The question is which of 15 films with (001) faces has an ionisation energy of 8.034 eV, within 0.200 eV. The ionisation energy is calculated for one candidate at a time with PBE in VASP.

For each candidate we already have the band gap from earlier calculations:

```
candidate,crystal structure,film,band gap (eV)
Hf2S3O(001),P2_1,19.7 Å,1.38
Sc2InN3(001),Immm,9.7 Å,0.74
BaZrS3(001),Pnma,7.0 Å,1.70
ZrHfO4(001),P2_1/c,5.4 Å,3.49
MgF2(001),Pa-3,7.5 Å,5.35
NbInO4(001),P2/c,5.2 Å,2.52
CaMgZnO3(001),–,"9 Å, Ca at the surface",1.34
Sc2AlN3(001),C2/m,17.7 Å,0.65
Na2SO4(001),Fddd,15.6 Å,4.72
Si(001),diamond,"16.3 Å, H-capped",0.94
Na4SnS4(001),P-42_1c,10.5 Å,2.06
CaO(001),rock salt,14.5 Å,2.93
SiO2(001),P4_12_12,8.9 Å,3.59
MgTi2O5(001),Cmcm,15.2 Å,2.16
Al2Ga2SiO8(001),C2/m,7.5 Å,1.52
```

In films with (001) faces, the band gap and ionisation energy have tended to move together in earlier results: a larger band gap mostly means a higher ionisation energy. That guides the search. Starting with CaO(001), the calculated ionisation energy is 4.062 eV. Since the result is too low, I moved to a crystal with a larger band gap, namely MgF2(001) (5.35 eV), which gives 8.142 eV. With this result the crystal counts as a match for 8.034 eV, and no further candidates need to be checked.